### Finding the biaxial strain in the (100) plane that gives MnFe2Ni5Pt4 (Pmm2) a wanted density

At what biaxial strain in the (100) plane does MnFe2Ni5Pt4 (Pmm2) have a density of 14.110 g/cm³, to within 0.020 g/cm³? I find out with calculations in the unnamed code, using LDA. For this question I am restricted to runs at -2, -1, 0, +1 and +2 %.

Beginning with 0 %, I get 14.230 g/cm³. So far the result is too high. It is known that stretching a crystal usually lowers its density. This points me to +2 %, and that run gives 14.022 g/cm³. The linear estimate through the last two points is +1.2 %. Taking the nearest available setting, +1 %, I obtain 14.120 g/cm³. With this value inside the tolerance, the search is complete after three runs.

The following table collects the runs I have described, kept in the order I ran them.

```json
[
  {"strain (%)": 0, "density (g/cm³)": 14.230},
  {"strain (%)": 2, "density (g/cm³)": 14.022},
  {"strain (%)": 1, "density (g/cm³)": 14.120}
]
```